My question here is simple: what share of Te replaced by Se brings the lattice parameter b of TiSn3Te4S4 (C2/m) to 7.877 Å, give or take 0.040 Å? To find out, I ran r2SCAN calculations in VASP 6.6.1. The settings available to me were limited to 0, 25, 50, 75 and 100 %.

My first run, at 0 %, gives 8.564 Å.

At the edge of the available range, the first setting gives a value above the target. The search is thus restricted to one side. Setting 25 % is tried next and yields 8.305 Å.

Fitting a straight line to the last two runs points to about 66 %. The nearest setting, 75 %, gives 7.879 Å.

This is within the tolerance, so the search is over.